We look for the strain along [1-100] under uniaxial stress that gives TiHgO3 (R-3c) a density of 8.712 g/cm³, within 0.005 g/cm³. Each run is a PBEsol calculation in VASP 6.6.1. The available settings are -2, -1, 0, +1 and +2 %. No other values can be used.

Run 1 is at +2 %. We get 8.609 g/cm³. The value so far is too low. Since stretching a crystal usually lowers its density, we move to 0 %. It gives 8.661 g/cm³.

A straight line through the last two points crosses the target near −2.0 %. The closest setting we can run is −2 %. It gives 8.712 g/cm³. The result is within the tolerance. The search is done.